For H4C8N (P-1), the aim is to find the pressure at which the change in volume per atom comes to -15.14 %, within 0.50 %, using HSE06+D3 calculations in VASP. Within this work, runs are possible at 1, 2, 3 and 4 GPa and at no other settings.

A first run is made at 4 GPa and gives -17.49 %. Because the opening run already used the outermost setting and came out too low, the search could move in one direction only. The next run used 3 GPa, with the result -14.87 %. Since this result is close enough to the target of -15.14 %, the search ends. By interpolation between the runs, the exact value of -15.14 % corresponds to about 3.10 GPa.